Density of V2H (C2/m) tuned by biaxial strain in the (001) plane

Aim of this series: the biaxial strain in the (001) plane giving V2H (C2/m) a density of 5.93 g/cm³ within 0.01 g/cm³, found from runs with PBEsol in Quantum ESPRESSO 7.5. The runs were limited to 0, +1, +2 and +3 %. No other settings were possible.

Started at 0 %. Result: 6.12 g/cm³.

The value so far was too high. Since stretching a crystal usually lowers its density, the next run used +2 %, on the side this pointed to, and gave 6.00 g/cm³.

A straight line through the last two runs reached the target at about +3.2 %. The nearest available setting was +3 %, which gave 5.93 g/cm³.

The result lay within the tolerance, so the search stopped there.